Finding a target formation energy among crystals that contain indium

Among 10 crystals that contain indium, we want one whose formation energy is −2.0817 eV/atom, within 0.0800 eV/atom. The formation energy comes from PBE calculations in GPAW, one crystal at a time. We already know the mean atomic mass of all candidates. The table gives it.

| candidate | mean atomic mass (u) |
|---|---|
| Al2InAsP2 (Cm) | 50.9 |
| ZnInNiSn (P3m1) | 89.4 |
| InBiF4 (P2_1) | 66.6 |
| In4Br3Cl (Cmmm) | 91.8 |
| Al2In3As5 (Imm2) | 77.3 |
| Ga3In3SbAs5 (Pm) | 87.5 |
| Ga2InSb2P (I-4m2) | 88.1 |
| Al2In4Sb3As3 (Cm) | 91.9 |
| Al3InO6 (Cm) | 29.2 |
| Lu2ScIn9 (P-3m1) | 119.0 |

We use a trend from earlier results. In crystals that contain indium, a higher mean atomic mass usually comes with a higher formation energy.

1. We start with Lu2ScIn9. Its formation energy comes out as −0.3265 eV/atom.
2. The result is too high. Next comes a crystal with a lower mean atomic mass. We take InBiF4 (66.6 u) and get −2.1304 eV/atom.

This is the crystal we were looking for.